We look for a band gap of 1.88 eV, within 0.10 eV, among 12 crystals of three elements. The candidates are calculated one after the other with AM05, run in Quantum ESPRESSO 7.5. The crystal structures were relaxed beforehand with PBEsol, a different method from the one used for these values.

The mean atomic mass of every candidate is known beforehand and is shown below.

| candidate | mean atomic mass (u) |
|---|---|
| NaInSe2 (R-3m) | 73.94 |
| ZrTiO4 (P2/c) | 33.85 |
| Sr3Ti2O7 (I4/mmm) | 39.22 |
| Ga3InAs4 (Cm) | 77.96 |
| HfSnO4 (Cmmm) | 60.20 |
| Ag3Pd3Sb2 (I-4m2) | 110.80 |
| In4AsP3 (Cm) | 78.39 |
| HfTiO4 (P4/nbm) | 48.39 |
| TaCrO4 (Cmmm) | 49.49 |
| CoNiPt2 (R3m) | 126.95 |
| TlAgI2 (I4/mcm) | 141.51 |
| GaCuO2 (P6_3/mmc) | 41.32 |

A trend from earlier results guides the choice. Among crystals of three elements, those whose mean atomic mass is higher mostly have a band gap that is smaller.

We start the search with GaCuO2 and obtain 0.94 eV.

The value is below the target. We therefore choose ZrTiO4, which has a lower mean atomic mass of 33.85 u, and obtain 2.80 eV.

A straight line through the last two results puts the target at a mean atomic mass of about 37.54 u. Of the crystals left, Sr3Ti2O7 comes nearest, with 39.22 u. It gives 1.94 eV.

We are now within the tolerance, so this is the crystal the search was meant to find.